For Mg3Al2N4 (C2/c), the strain along [001] under uniaxial stress is sought at which the mean nearest-neighbour distance equals 1.980 Å, with a tolerance of 0.001 Å. The values are obtained from calculations with PBE in VASP. Only the settings -3, -1.5, 0, +1.5 and +3 % are accessible to calculation.

A first calculation is carried out at −3 % and returns 1.972 Å. It is known that stretching a crystal usually moves its atoms apart. As the value at this stage is too low, the search proceeds to −1.5 %, which gives 1.980 Å. The result is therefore close enough to the target of 1.980 Å, and the search ends after two runs.